**Search over strain along [100] under uniaxial stress for a chosen band gap of SiGeO4 (Cmmm)**

The aim is to find the strain along [100] under uniaxial stress that brings the band gap of SiGeO4 (Cmmm) to 4.98 eV, with a tolerance of 0.01 eV. Runs were done with G0W0@PBE in VASP. The crystal structures had been relaxed beforehand with PBE, a different method from the one used here. The available settings are limited to -2, -1, 0, +1 and +2 %.

At 0 %, a value of 5.05 eV is obtained. Too high a value is obtained. To find the direction, a further run was made at -1 %, with a result of 5.12 eV. A linear estimate from the last two runs puts the target at about +1.0 %. The closest setting available, +1 %, was used and gives 4.98 eV. That lies within the tolerance, and no further runs were needed.